The question is which of 11 films with (001) faces has an electron affinity of 6.02 eV, within 0.10 eV. I calculate the electron affinity for one candidate at a time with HSE06@PBE in GPAW 26.7.0. Before these calculations, I had relaxed the crystal structures with PBEsol. From earlier calculations I already have the band gap for every candidate:

```
candidate        crystal structure                     film  band gap (eV)
CaSe(001)                rock salt                   14.7 Å           3.20
Zr3Hf3S4O8(001)                  –    8 Å, S at the surface           3.36
ZrSiO4(001)                 I4_1/a                   10.5 Å           6.27
MgS(001)                 rock salt                    7.8 Å           3.87
AlH3(001)                     Pnnm                    8.6 Å           3.31
KI(001)                  rock salt                   14.0 Å           4.94
BiPO4(001)                    Cmcm                   14.4 Å           5.33
GeSnO4(001)                 P2_1/c                    7.6 Å           2.59
SiGe(001)                     C2/c          5.6 Å, H-capped           2.81
Na2Li3F5(001)                    –  10 Å, Na at the surface           7.51
MgZnO2(001)                      –   8 Å, Zn at the surface           3.11
```

In earlier results for films with (001) faces, the ones with a larger band gap have mostly shown a smaller electron affinity. This guides which candidate I try next.

For the first candidate, AlH3(001), the result is 3.13 eV. Since the result falls short of the target, I choose SiGe(001), with a smaller band gap of 2.81 eV. It yields 2.88 eV. With SiGe(001), the value moved away from the target. This shows that the band gap is not the only thing that counts. I continue. Since the result falls short of the target, I choose GeSnO4(001), with a smaller band gap of 2.59 eV. It yields 6.03 eV. This is the crystal sought. The search is complete.